At which pressure does the minimum direct gap of MgTe (P4_2/mnm) come to 2.406 eV, to within 0.006 eV? Calculations with LDA in VASP 6.6.1 are used to find out. Calculations are available only at the following settings: 0, 0.5, 1 and 1.5 GPa.

Run 1 at 0 GPa gives 2.364 eV. Run 1 was made at an extreme setting. Its result falls short of the target, which leaves the settings on one side as the only candidates. 0.5 GPa follows and yields 2.408 eV. This meets the target of 2.406 eV within the tolerance, and the search stops here.